### Screening films with (010) faces that contain nitrogen for a target work function

The search covers 9 films with (010) faces that contain nitrogen and stops at one whose work function is 1.99 eV, within 0.05 eV. Calculations use r2SCAN in VASP, one candidate per run. Earlier calculations provide the mean nearest-neighbour distance for the candidates as follows.

| candidate | crystal structure | film | mean nearest-neighbour distance (Å) |
|---|---|---|---|
| HfTi3N2(010) | Amm2 | 10.4 Å | 2.077 |
| Ti2CN(010) | Cmmm | 10.6 Å | 2.072 |
| HfTiCrN3(010) | Imm2 | 4.3 Å | 2.087 |
| Zr2HfN3(010) | Immm | 6.8 Å | 2.212 |
| Ti2Mo2CN(010) | Imm2 | 8.4 Å | 2.035 |
| Ta3CN2(010) | Amm2 | 13.5 Å | 2.054 |
| Ti2NbCN2(010) | Imm2 | 6.4 Å | 2.082 |
| ZrMo2N3(010) | Cmc2_1 | 22.5 Å | 2.161 |
| Nb3CN2(010) | Amm2 | 4.6 Å | 2.015 |

In films with (010) faces that contain nitrogen, the work function is mostly smaller when the mean nearest-neighbour distance is larger, as earlier results show. The search uses this trend to pick candidates.

For Nb3CN2(010), the first candidate, the result is 4.11 eV. With the value too high, Zr2HfN3(010) follows, with a larger mean nearest-neighbour distance of 2.212 Å. It yields 2.01 eV. The value meets the target 1.99 eV within the tolerance, so this crystal is the result of the search.